Among 10 crystals of space group Pm, one with a transverse speed of sound of 2.223 km/s is sought, within 0.090 km/s. The transverse speed of sound comes from PET-MAD-S 1.6 runs in UPET, one candidate after the other. Each candidate's volume per atom is already known from earlier calculations, as listed below.

\begin{tabular}{lr}
\hline
candidate & volume per atom (Å³) \\
\hline
Si2SnN4 & 12.077 \\
BaCa7Pb16 & 31.667 \\
Si7SnC8 & 11.040 \\
Na8Tl2Br2ClF7 & 17.953 \\
Zr4GeBi7 & 25.814 \\
Mg6Al3BS12 & 20.010 \\
Al5InSb2As4 & 25.908 \\
Zr3TaSi2Ge2 & 17.491 \\
Si2Ge3SnN8 & 12.268 \\
Hf2TaCN2 & 11.548 \\
\hline
\end{tabular}

In earlier results for crystals of space group Pm, volume per atom and transverse speed of sound mostly move in opposite directions. A candidate with a larger volume per atom is therefore expected to have a lower transverse speed of sound.

1. For Si2SnN4, the first candidate, the transverse speed of sound comes out as 4.198 km/s.
2. The result exceeds the target, so a crystal with a larger volume per atom follows. Mg6Al3BS12, with 20.010 Å³, gives 3.323 km/s.
3. By a straight line through the two latest results, the target lies near a volume per atom of 29.983 Å³. BaCa7Pb16, at 31.667 Å³, is nearest and gives 1.049 km/s.
4. A linear estimate from the last two results gives a volume per atom of about 25.649 Å³. The closest remaining candidate is Zr4GeBi7, with 25.814 Å³. It gives 1.991 km/s.

The search ends here without a match. Going by the results so far and the search rule, the wanted crystal should have a volume per atom between 20.010 Å³ and 25.814 Å³. None of the untried candidates falls in that range. The closest result was that of Zr4GeBi7, at 1.991 km/s.